Here we search among crystals. There are 13 crystals of space group I-4m2 to choose from. We want an effective electron mass of 0.396 mₑ (within 0.020 mₑ). Each calculation uses VASP with PBE and covers one candidate. Earlier calculations give the band gap of each candidate. They are listed below.

| candidate | band gap (eV) |
|---|---|
| HfGe2SnO8 | 2.113 |
| Be4CdSe5 | 2.268 |
| BaSrCu4O4 | 1.724 |
| Ga2In3P5 | 0.720 |
| Al3Sb2As | 0.879 |
| ZnCd2Se3 | 0.603 |
| ScTaO4 | 2.709 |
| Al5Sb3As2 | 1.056 |
| Y2GeS4 | 1.222 |
| Sc2AlN3 | 2.091 |
| Cd5Te2S3 | 0.431 |
| AlGa4As5 | 0.437 |
| ScAl2Ga4InN8 | 1.687 |

For crystals of space group I-4m2, past results show a trend. When the band gap is larger, the effective electron mass is mostly larger as well. We let this guide the search.

1. Our first calculation is for Al3Sb2As. It gives 0.103 mₑ.
2. Since the value is too low, a crystal with a larger band gap is chosen next. This is Sc2AlN3, with 2.091 eV, and it gives 0.669 mₑ.
3. Draw a straight line through the last two results. It puts the target at a band gap of about 1.506 eV. Of the candidates left, ScAl2Ga4InN8 comes nearest, at 1.687 eV. It gives 0.187 mₑ.
4. A linear estimate gives a band gap of about 1.862 eV. We choose BaSrCu4O4, whose band gap of 1.724 eV is the closest remaining. The calculation gives 0.394 mₑ.

We have found the crystal we were looking for. The search is over.